**Locating a crystal with a chosen mean nearest-neighbour distance among crystals of space group I4mm**

We look for a crystal among 14 crystals of space group I4mm whose mean nearest-neighbour distance is 2.677 Å, to within 0.030 Å. Each candidate is calculated separately with PET-OMAD-S, using UPET 0.3.1. The table below lists the mean atomic mass of each candidate, which is already known.

```
candidate,mean atomic mass (u)
K4Li4Te3S,50
YSc2In2N5,48
CuAgSn,97
CuAgAu,123
TaNbWC3,82
SrAgGe3,83
Ti2VCN2,31
MoSiC,45
CdSnPbTe3,137
LaCo2SiGe,71
YSc2In3N6,51
YScAlN3,34
HfWO5,63
BaCuSnO4,55
```

Among crystals of space group I4mm, a higher mean atomic mass mostly goes with a larger mean nearest-neighbour distance, as earlier results show. We use this to choose which candidate to calculate.

For TaNbWC3, the first candidate, the mean nearest-neighbour distance is 2.177 Å.

We are below the target and go to a higher mean atomic mass: the calculation for CuAgAu, with a mean atomic mass of 123 u, yields 2.672 Å.

This crystal is therefore the one we were looking for, and the search ends after two runs.